Using PBE in SIESTA, we look for the pressure at which the mean nearest-neighbour distance of CdO (rock salt) comes to 2.391 Å, with a tolerance of 0.004 Å. For this question, the available settings are 0, 4, 8 and 16 GPa, and we cannot compute any values in between.

The search starts at 4 GPa, where the result is 2.366 Å.

So far the result is too low. We know that pressure usually brings the atoms closer together. This points to 0 GPa, which yields 2.389 Å. This lies within the tolerance of the target, so the search ends after two runs.